We looked for the share of Zn replaced by Cd at which the lattice parameter b of MgZn2TeSe2 (Cmc2_1) comes to 21.8639 Å, allowing a tolerance of 0.0500 Å. Each run used LDA in SIESTA. Bear in mind that we can only look at 0, 25, 50, 75 and 100 %, since those are the settings for which runs can be done here.

The first run, at 75 %, gives 21.9859 Å. The result lies above the target. To learn which way to move, a second run was made at 50 %, and it gives 21.7261 Å. Neither 50 % nor 75 % gives a result within the tolerance, although these two neighbours enclose the target of 21.8639 Å. A straight line between their results reaches the target near 63 %. The best available setting is 75 %, which gives 21.9859 Å.